At what biaxial strain in the (0001) plane does BaMg2Bi2 (P-3m1) have a strain normal to the plane of 1.04 %, within 0.20 %? This is determined by calculation, using PBE in GPAW 26.7.0. For this study, calculations are possible at -3, -1.5, +1.5 and +3 % and at no other setting.

The initial run was made at +1.5 % and gave −0.97 %. With the current result too low, the search moves to −3 %, because a crystal that is stretched in a plane usually gets thinner across it. The new value is 1.91 %. A straight line through the last two runs reaches the target at about −1.6 %. The nearest available setting is −1.5 %, which gives 0.95 %. The result is within tolerance of the target of 1.04 %, and the search closes here.

All calculations referred to above are set out below in the order performed.

| strain (%) | normal strain (%) |
|---|---|
| 1.5 | −0.97 |
| −3 | 1.91 |
| −1.5 | 0.95 |